Here is how I found the share of Si replaced by Sn at which Si (I4/mmm) has a mean nearest-neighbour distance of 2.55 Å, to within 0.03 Å. All runs were done with r2SCAN in the unnamed code. Bear in mind that the calculations can be set up at 0, 25, 50, 75 and 100 % and at no other settings.

To begin with I tried 50 %, which gave 2.48 Å. It was too low, and without a second point I had no idea which way to go, so I ran 75 % as well, giving 2.63 Å. The search ended without a match. The target of 2.55 Å lies between the results for the neighbouring settings 50 % and 75 %, but neither comes within the tolerance. 50 % is the closer one, giving 2.48 Å. Interpolating linearly between the two, the target would be reached at about 62 %.